### A screen of films that contain magnesium by surface energy

This page records a search among 11 films that contain magnesium for a surface energy of 0.662 J/m² (tolerance 0.020 J/m²). Each candidate was calculated individually with PBE as implemented in Quantum ESPRESSO.

For each candidate, the mean nearest-neighbour distance has already been calculated. These values are collected below.

```
candidate         crystal structure    film  mean nearest-neighbour distance (Å)
Mg3Au(0001)                P6_3/mmc   8.6 Å                               2.7853
MgPbO2(100)                  P4/nmm   6.4 Å                               2.0714
MgSb2O6(100)               P4_2/mnm   7.1 Å                               1.9756
MgZn4CdO6(010)                   Cm   5.0 Å                               1.9298
MgCd(110)                      Pmma   4.1 Å                               2.9967
MgZnCdO3(11-20)                P3m1   8.4 Å                               1.9806
MgTe(110)               zinc blende  11.5 Å                               2.7732
MgO(001)                  rock salt  17.0 Å                               2.1225
MgSiO3(100)                    C2/m  15.6 Å                               1.7856
MgZn4Se4S(11-20)                R3m   8.1 Å                               2.4062
MgHg2(100)                   I4/mmm   9.8 Å                               2.9632
```

The selection is guided by earlier results for films that contain magnesium: in these, a larger mean nearest-neighbour distance mostly goes with a lower surface energy.

Starting with Mg3Au(0001), the result is 0.835 J/m². To lower the result, a candidate with a larger mean nearest-neighbour distance is needed. MgCd(110), at 2.9967 Å, gives 0.662 J/m². Since the value is within the tolerance, this crystal is identified as the one sought, and no further candidates need to be examined.